At which share of Sc replaced by La does the Poisson's ratio of ScAs (rock salt) reach 0.249, within 0.001? We answer this with a series of PBEsol calculations in Quantum ESPRESSO 7.5. Runs were possible at 0, 25, 50 and 100 % and at no other settings, which limits the question to these points.

The first run, at 100 %, gives 0.254. With the first run at a limit of the range and its value too high, the search could move in one direction only. It turned next to 50 %, and the result was 0.251.

A linear estimate from the last two runs points to about 17 %, so we run at 25 %, the closest available setting, and obtain 0.249. This lies within the tolerance, so the search ends here.